The aim was to find which of 16 crystals of space group P6/mmm had a density of 3.426 g/cm³, within 0.600 g/cm³. The density was calculated for one candidate at a time with LDA in the unnamed code.

Each candidate's mean atomic mass, known beforehand, is given in the table below.

| candidate | mean atomic mass (u) |
|---|---|
| Cd | 112.41 |
| Mo | 95.95 |
| Au | 196.97 |
| ScCo3B2 | 40.56 |
| WB2 | 68.49 |
| P | 30.97 |
| Ag | 107.87 |
| Rb | 85.47 |
| BaRe2 | 169.92 |
| Pt | 195.08 |
| ZrB2 | 37.61 |
| YbB2 | 64.89 |
| NaHg2 | 141.39 |
| V | 50.94 |
| CoSn | 88.82 |
| Ta | 180.95 |

The choice was guided by earlier results for crystals of space group P6/mmm, in which a higher mean atomic mass mostly went with a higher density.

First, V was calculated: 6.647 g/cm³.

The value was above the target. A lower mean atomic mass was needed, and P, at 30.97 u, gave 3.752 g/cm³.

Its result matched 3.426 g/cm³ within the tolerance, which made it the crystal looked for.